The task is to find the isotropic strain at which AgI (zinc blende) has a volume per atom of 28.8 Å³, within 0.4 Å³. Each trial is a PBEsol calculation in the unnamed code. Runs are available at -4.8, -1.16, 0 and +2.37 % only, so the answer must be sought among these settings.

Starting at 0 %, the result is 33.5 Å³. As the current value is too high and a stretched lattice has more volume per atom, the search moves to -1.16 %. This gives 32.4 Å³. From a linear estimate, about -5.0 % should hit the target. The closest available setting is -4.8 %, and its result is 28.9 Å³. We are within the tolerance, so the search is complete.